# Searching among point defects in crystals that contain aluminium for a given substitution energy

Task: among 10 point defects in crystals that contain aluminium, find one with a substitution energy of 2.147 eV ± 0.200 eV. Each candidate is calculated separately with PBE in VASP.

The candidates and their distances to the site's neighbours, as obtained in earlier calculations:

| candidate | crystal structure | defect | mean distance to neighbours (Å) |
|---|---|---|---|
| Al3GaAs3P | R3m | Si-doped, cell of 32 atoms | 2.37 |
| Li2AlInS4 | I-4 | Ga-doped, cell of 32 atoms | 2.32 |
| NaAlSi | Cmme | Cu-doped, −1% biaxial strain in the (110) plane, cell of 24 atoms | 2.47 |
| Al3B2P5 | Imm2 | C-doped, cell of 30 atoms | 1.80 |
| AlFe3 | Fm-3m | In-doped, cell of 32 atoms | 2.58 |
| YAl3N4 | P3m1 | S-doped, cell of 32 atoms | 2.29 |
| Al2CdTe4 | I4_1/amd | Ag-doped, cell of 28 atoms | 2.78 |
| Al2O3 | R3m | Zn-doped, cell of 35 atoms | 1.97 |
| ZnAl2O4 | spinel | Co-doped, cell of 28 atoms | 1.95 |
| Sc2AlGaO6 | R3 | Sn-doped, cell of 40 atoms | 2.22 |

Earlier results for point defects in crystals that contain aluminium show that those with a larger distance to the site's neighbours mostly have a lower substitution energy. This guides the choice of candidates.

Starting with Si-doped Al3GaAs3P, the substitution energy comes out at 1.407 eV. Below the target. Next is Sn-doped Sc2AlGaO6, whose distance to the site's neighbours is smaller at 2.22 Å, with a result of 2.466 eV. The linear estimate is a distance to the site's neighbours of about 2.27 Å. Of the remaining candidates, S-doped YAl3N4 comes closest with 2.29 Å, and it gives 2.168 eV. It meets the target 2.147 eV, and the search ends with this crystal.